Using VASP and PBE, we sought the share of Ti replaced by Hf at which the volume per atom of ZrTi3O8 (C222) comes to 14.21 Å³, with a tolerance of 0.09 Å³. No setting other than 0, 33.3, 66.7 and 100 % can be run.

A first calculation at 33.3 % yields 13.04 Å³. Since the value is too low and one run leaves the direction open, we test 0 % and get 12.42 Å³.

A linear estimate from the last two runs puts the target at about 96 %, so we run the closest setting, 100 %, and get 14.26 Å³. That is within tolerance, so no further run is needed. The search took three runs.